Among 15 crystals of space group Pmmm, the search is for one with a density of 10.608 g/cm³ within 0.200 g/cm³, using MACE-MPA-0 calculations in MACE 0.3.16, one candidate at a time.

Each candidate's mean atomic mass, known beforehand, appears in the table below.

```
candidate   mean atomic mass (u)
CoNiRu2                       80
HfSiO4                        45
Nb7MoN8                       54
Ti3VSi2Ge2                    49
TiAlCoPt                      82
FeCoPd2                       82
SiGeSn2Se8                    81
ZrTi3N4                       36
KLaSi4                        48
ZrTaSi2                       82
Co2Ni4PdPt                    82
Ir2RuWO8                      66
Lu2CoRhC2                     89
NbAlCoPt                      93
TaNb3N4                       64
```

In earlier results for crystals of space group Pmmm, the density is mostly higher where the mean atomic mass is higher. This is used to choose the next candidate.

1. A first calculation, for Ti3VSi2Ge2, yields a density of 5.484 g/cm³.
2. Too low. Next comes Lu2CoRhC2, whose mean atomic mass is higher, at 89 u, and its result is 9.954 g/cm³.
3. Since the result is below the target, the next candidate has a higher mean atomic mass. The choice is NbAlCoPt (93 u), which gives 10.773 g/cm³.

Its value matches the target of 10.608 g/cm³ within the tolerance, so the search ends here.